## Finding the pressure that gives Cu3SeO2 (P-6m2) the right lattice parameter a

At what pressure does Cu3SeO2 (P-6m2) arrive at a lattice parameter a of 3.51 Å, give or take 0.01 Å? The search below answers this with PET-MAD-S 1.6 calculations in UPET. Runs are available at 0, 2.5, 5 and 7.5 GPa and at no other settings.

To begin with, a run at 0 GPa gives 3.53 Å.

So far the result is too high. Physics offers a guide here: pressure usually shortens the lattice parameters. Following that hint, the next run uses 5 GPa and yields 3.48 Å.

Fitting a straight line to the last two points puts the target near 2.0 GPa. At 2.5 GPa, the nearest setting available, the result is 3.51 Å.

The result sits close enough to the target to count as a hit, and the search finishes after three runs.